This search looks for the thickness of a film with (11-20) faces that gives MgTe (wurtzite) a minimum direct gap of 2.70 eV, within 0.01 eV. Each run is a calculation with PBE in GPAW. The calculations could be run only at 4.6, 6.9, 9.2 and 11.5 Å.

We start at 9.2 Å. The result is 2.68 eV.

That is too low. A single run does not show which way to go, so a second run follows at 11.5 Å. It gives 2.62 eV.

Wrong direction, then. The search switches to the other side, at 4.6 Å, which yields 3.04 eV.

The target lies between the results at 4.6 Å and 9.2 Å. So the next run is at 6.9 Å, between the two. It gives 2.70 eV.

The value falls within the tolerance. With four runs, the search is complete.